The task is to find, among 11 crystals that contain silver, a crystal with a formation energy of −1.8442 eV/atom. The tolerance is 0.0700 eV/atom. The calculations use RPA@r2SCAN in VASP 6.6.1, one candidate at a time. The crystal structures had been relaxed beforehand with a different method, HSE06.

The table below lists the mean atomic mass of each candidate. These values are already known.

\begin{tabular}{lrr}
\hline
candidate & structure & mean atomic mass (u) \\
\hline
LiAgB2O4 & I-4 & 25 \\
NbAgN2 & R-3m & 57 \\
InAgSeS & R3m & 83 \\
GaAgO2 & P6\_3/mmc & 52 \\
AlAgO2 & R-3m & 42 \\
ZnAgPO4 & I-4 & 38 \\
AlAgO2 & P6\_3/mmc & 42 \\
AlGaAg2S4 & P3m1 & 55 \\
AlAgS2 & P3m1 & 50 \\
AgGaS2 & P3m1 & 60 \\
Y2CuAgO4 & P-6m2 & 52 \\
\hline
\end{tabular}

Among crystals that contain silver, a higher mean atomic mass mostly goes with a higher formation energy. Earlier results show this. We use it to choose the next candidate.

AlAgS2 is the first candidate. It gives a formation energy of −0.9729 eV/atom. The value lies above the target. So the next candidate should have a lower mean atomic mass. We take ZnAgPO4, whose mean atomic mass is 38 u. The result is −1.7731 eV/atom. This result is too high. A crystal with a lower mean atomic mass is tried next. That is LiAgB2O4, with a mean atomic mass of 25 u. It gives −2.0030 eV/atom. The search ends here without a match. The results so far, together with the rule that guided the search, place the wanted mean atomic mass between 25 u and 38 u. None of the untried candidates has a mean atomic mass in that range. The closest result was that of ZnAgPO4, at −1.7731 eV/atom.